# Selecting from crystals that contain magnesium by effective hole mass

Among 12 crystals that contain magnesium, one with an effective hole mass of 1.73 mₑ, within 0.10 mₑ, is sought. Candidates are calculated one at a time with PBEsol in GPAW 26.7.0. The table lists the band gap of each candidate from earlier calculations.

```
candidate          band gap (eV)
Mg2ZnCdSeS3 (Cm)           1.979
Ca3Mg5C16 (Fmmm)           1.686
Mg5HgTe2Se3S (Cm)          1.380
Mg3Te2S (P-3m1)            0.425
Mg3ZnSi4O12 (C2)           4.075
MgHgS2 (R3m)               0.757
MgTiO3 (Cm)                2.551
Mg2SiO4 (P-3m1)            4.650
Mg2SiSnN4 (Ama2)           0.828
Mg2ZnCdO4 (Pm)             1.410
Mg2Zn3O5 (Imm2)            1.350
Mg3CdO4 (P3m1)             1.171
```

Among crystals that contain magnesium, a larger band gap mostly goes with a larger effective hole mass, according to earlier results. The search uses this.

1. For Mg3CdO4, the first candidate, the effective hole mass is 1.17 mₑ.
2. That is too low, so a crystal with a larger band gap comes next: Ca3Mg5C16, with 1.686 eV. It gives 1.36 mₑ.
3. A linear estimate from the last two results points to a band gap of about 2.689 eV. The nearest remaining candidate is MgTiO3, at 2.551 eV, which gives 1.75 mₑ.

This is the crystal that was looked for, and the search ends.